An electron affinity of 2.7 eV, to within 0.1 eV, is the aim of a search among 12 films with (110) faces. Candidates are calculated one at a time with HSE06@PBE in GPAW. Prior to these calculations, the structures had been relaxed with PBE.

Values of the band gap, obtained in earlier calculations, are given for each candidate in the following table.

| candidate | crystal structure | film | band gap (eV) |
|---|---|---|---|
| Na2S(110) | antifluorite | 9.3 Å | 3.2 |
| RbNaHI(110) | P4mm | 9.2 Å | 4.1 |
| MgO(110) | zinc blende | 8.2 Å | 4.3 |
| CdSiAs2(110) | I-42d | 8.5 Å | 1.5 |
| BN(110) | – | 9 Å, B at the surface | 3.8 |
| ZnSiP2(110) | I-42d | 9.6 Å | 1.7 |
| ZnSe(110) | zinc blende | 14.2 Å | 2.5 |
| NaAlAsI(110) | Fmmm | 14.7 Å | 1.2 |
| LaOF(110) | half-Heusler | 4.1 Å | 5.5 |
| InP(110) | zinc blende | 8.4 Å | 1.8 |
| AgGaS2(110) | I-42d | 6.1 Å | 2.9 |
| LiAgF2(110) | I-42d | 3.7 Å | 4.5 |

Among films with (110) faces, a smaller electron affinity is mostly seen where the band gap is larger, according to earlier results. This guides the selection.

As the first candidate, ZnSe(110) is calculated, and its electron affinity comes out as 3.8 eV. This is too high, so a crystal with a larger band gap is taken next: BN(110), with 3.8 eV. It gives 3.8 eV. As the value is too high, LaOF(110) is calculated next, its band gap being larger at 5.5 eV. The result is 0.9 eV. With a straight line through the last two results, the target is placed at a band gap of about 4.4 eV. Of the candidates left, LiAgF2(110) is nearest, at 4.5 eV, and the result is 3.2 eV. The search was stopped after four runs. A band gap between 4.5 eV and 5.5 eV is indicated for the wanted crystal, but none of the remaining candidates lies in that interval. The nearest value, 3.2 eV, was found for LiAgF2(110).